At which biaxial strain in the (110) plane does the in-plane stress of HfC (rock salt) come to -4.24 GPa, within 0.60 GPa? Calculations with r2SCAN in the unnamed plane-wave code are used to answer this. The available settings are limited to -1, -0.5, +0.5 and +1 %.

Starting at -1 %, the result is -5.87 GPa.

The next run uses -0.5 % and gives -2.88 GPa. It was chosen because the value so far is too low and more stretching needs more tensile stress.

The results for -1 % and -0.5 % enclose -4.24 GPa, yet both fall outside the tolerance, and these two settings are neighbours. The best available result is therefore -2.88 GPa, from -0.5 %. On a straight line between the two, the target is reached at about -0.73 %.